The goal is a minimum direct gap of 3.91 eV for MgAlGaO4 (R3m), within 0.02 eV. We vary the pressure and calculate each setting with r2SCAN in VASP 6.6.1. We can run the calculations only at 0, 3, 6 and 9 GPa.

At 3 GPa, the first calculation yields 3.80 eV.

The value is too low. With only one run we cannot tell the direction, so a second run at 6 GPa follows and gives 3.91 eV. This lies within the tolerance, so the search stops here after two runs.